## Searching films with (110) faces that contain oxygen for a target ionisation energy

Which of 11 films with (110) faces that contain oxygen has an ionisation energy of 5.786 eV, within 0.080 eV? The ionisation energy is calculated for one candidate at a time with r2SCAN in VASP 6.6.1.

For each candidate, the mean nearest-neighbour distance is already known from previous calculations and is listed below.

```json
[
  {"candidate": "Ba2YTaO6(110)", "crystal structure": "Fm-3m", "film": "11.9 Å", "mean nearest-neighbour distance (Å)": 2.156},
  {"candidate": "Ta2O5(110)", "crystal structure": "C2/c", "film": "9.1 Å", "mean nearest-neighbour distance (Å)": 1.888},
  {"candidate": "Si2N2O(110)", "crystal structure": "Cmc2_1", "film": "18.9 Å", "mean nearest-neighbour distance (Å)": 1.655},
  {"candidate": "SiO2(110)", "crystal structure": "C222_1", "film": "13.1 Å", "mean nearest-neighbour distance (Å)": 1.590},
  {"candidate": "V2Zn2O7(110)", "crystal structure": "C2/m", "film": "10.1 Å", "mean nearest-neighbour distance (Å)": 1.770},
  {"candidate": "LaSO(110)", "crystal structure": "Cmce", "film": "10.9 Å", "mean nearest-neighbour distance (Å)": 2.216},
  {"candidate": "HfMoN2O2(110)", "crystal structure": "C2/m", "film": "11.2 Å", "mean nearest-neighbour distance (Å)": 1.863},
  {"candidate": "ZrHfO4(110)", "crystal structure": "I4_1/a", "film": "3.6 Å", "mean nearest-neighbour distance (Å)": 1.985},
  {"candidate": "MgO(110)", "crystal structure": "zinc blende", "film": "21.2 Å", "mean nearest-neighbour distance (Å)": 1.952},
  {"candidate": "LaVO4(110)", "crystal structure": "I4_1/amd", "film": "10.5 Å", "mean nearest-neighbour distance (Å)": 1.833},
  {"candidate": "CdO(110)", "crystal structure": "zinc blende", "film": "7.2 Å", "mean nearest-neighbour distance (Å)": 2.137}
]
```

In earlier results for films with (110) faces that contain oxygen, the ionisation energy mostly falls as the mean nearest-neighbour distance rises, so that a larger mean nearest-neighbour distance goes with a lower ionisation energy. The candidates are chosen accordingly.

The first candidate is ZrHfO4(110), with a calculated ionisation energy of 6.420 eV. Because the value is too high, the search turns to CdO(110), which has a larger mean nearest-neighbour distance (2.137 Å). The calculation gives 5.843 eV. That meets the target of 5.786 eV within the tolerance, and the search stops after two runs.